The question was at which share of Sn replaced by Nb SnS2 (CdI2 type) would have a volume per atom of 19.8 Å³, to within 0.2 Å³. Calculations with rVV10 in VASP were used to answer it. Because runs were possible at 0, 25, 50, 75 and 100 % only, the search was restricted to this set of settings.

The first setting tried was 0 %, and the result was 23.6 Å³. With the first result too high at the outermost setting, only one direction was left to search. I then ran 25 %, and it gave 23.2 Å³. The last step had not gone far enough, although the direction was correct. The next run, at 50 %, gave 22.5 Å³.

The change went the right way but fell short of the target, so I went further, to 75 %. It gave 21.6 Å³. Moving in the same direction, the next run was made at 100 %, further on than before. It gave 19.9 Å³. This met the target of 19.8 Å³ within the tolerance, so the search was complete.